The question here is at which biaxial strain in the (010) plane the density of BN (Fmm2) reaches 2.224 g/cm³, within 0.010 g/cm³. We answer it with LDA calculations in VASP. You can choose from 0, +1.5, +3 and +4.5 %. Other settings cannot be run.

Our first setting is 0 %, which gives 2.357 g/cm³. So far the value is too high, and stretching a crystal usually lowers its density. That points to +3 % as the next setting, and it gives 2.223 g/cm³. This meets the target within the tolerance. The search took two runs in total. An interpolation between the calculated points puts exactly 2.224 g/cm³ at around +2.98 %.